Which of the crystals of space group Pnma comes closest to a target band gap

The question is which of 8 crystals of space group Pnma has a band gap of 3.91 eV, within 0.08 eV. The band gap is calculated with rSCAN in VASP, one candidate at a time. Earlier calculations give the mean nearest-neighbour distance of every candidate, listed below.

<table>
<tr><th>candidate</th><th>mean nearest-neighbour distance (Å)</th></tr>
<tr><td>YHO2</td><td>1.483</td></tr>
<tr><td>TiO2</td><td>1.831</td></tr>
<tr><td>TiSO5</td><td>1.551</td></tr>
<tr><td>GaHO2</td><td>1.391</td></tr>
<tr><td>YbH2</td><td>2.241</td></tr>
<tr><td>AlHO2</td><td>1.371</td></tr>
<tr><td>HfO2</td><td>2.126</td></tr>
<tr><td>ScHO2</td><td>1.444</td></tr>
</table>

To pick the next candidate, it helps that earlier results for crystals of space group Pnma show the band gap mostly falling as the mean nearest-neighbour distance rises: a larger mean nearest-neighbour distance tends to mean a smaller band gap. For AlHO2, the first candidate, the calculation gives 6.73 eV. With the last result too high, HfO2 follows (mean nearest-neighbour distance 2.126 Å, which is larger), and it gives 3.94 eV. With that, the search is over, since this crystal meets the target within tolerance.